### Matching a required transverse speed of sound within crystals of four elements

Sought: one of 12 crystals of four elements with a transverse speed of sound of 3.4 km/s, within 0.1 km/s. Candidates are calculated one at a time with SevenNet-l3i5 in SevenNet. For each candidate, the volume per atom from earlier calculations is:

| candidate | structure | volume per atom (Å³) |
|---|---|---|
| CoW3Si6Ge2 | C2/m | 13.8 |
| Al3NiPtRh | P4mm | 13.5 |
| Ba2AsPBr2 | P1 | 34.1 |
| Bi8TeSe3O8 | C2/m | 19.5 |
| Sr2CaRu3O9 | P4/mmm | 12.5 |
| CrCo2WO8 | P2 | 9.8 |
| Al5GaSbAs5 | Pm | 24.8 |
| Li2NbAsO6 | R-3 | 10.0 |
| Hf2Co4SiGe3 | Amm2 | 14.3 |
| ZrHfCN | P4/mmm | 12.4 |
| CaSc2TiO6 | R3 | 12.2 |
| YScAlN3 | P3m1 | 11.6 |

For crystals of four elements, earlier results link a larger volume per atom to a lower transverse speed of sound in most cases. The choice follows this rule.

1. The search starts with Ba2AsPBr2, which gives 1.5 km/s.
2. The value falls short of the target, so the next candidate has a smaller volume per atom. Al5GaSbAs5, at 24.8 Å³, gives 2.7 km/s.
3. Following a linear estimate, the target should lie at a volume per atom of about 19.4 Å³. No remaining crystal is closer to this than Bi8TeSe3O8, at 19.5 Å³. Its result is 1.7 km/s.
4. The rule of thumb fails for Bi8TeSe3O8, whose result lies further from the target. The volume per atom is not the only factor. Since that falls short, I pick CrCo2WO8, with the smaller volume per atom of 9.8 Å³. Its result is 3.3 km/s.

This meets the target within the tolerance, so the search ends here with this crystal.